Finding the biaxial strain in the (0001) plane that gives Ga2O3 (R-3c) a chosen volume per atom

Runs with PBEsol in VASP are used to find the biaxial strain in the (0001) plane that brings the volume per atom of Ga2O3 (R-3c) to 9.869 Å³, within 0.020 Å³. Calculations are available only at -2, -1, 0, +1 and +2 %.

The first result, at 0 %, is 9.735 Å³. So far the result is too low, and stretching a crystal usually gives it more volume. The search therefore continues with +2 %, giving 9.979 Å³. The last two runs, joined by a straight line, point to about +1.1 %. At +1 %, the nearest available setting, the value is 9.857 Å³. This meets the target of 9.869 Å³ within the tolerance after three runs.